**Biaxial strain in the (0001) plane and the density of GaCuO2 (P6_3/mmc)**

The task is to find the biaxial strain in the (0001) plane at which the density of GaCuO2 (P6_3/mmc) reaches 5.7 g/cm³, within 0.1 g/cm³. PBE calculations in VASP provide the answer. We can run calculations only at -1.5, 0, +1.5 and +3 %.

The search begins at -1.5 %, which gives 6.1 g/cm³.

The current result is too high, and stretching a crystal usually lowers its density. The search therefore tries 0 % next and obtains 6.0 g/cm³.

The direction is right and the step too small. A run further on, at +1.5 %, yields 5.9 g/cm³.

Progress is in the right direction but insufficient, so we push on to +3 %. This gives 5.7 g/cm³.

This is close enough to 5.7 g/cm³ to meet the tolerance, so no further runs follow.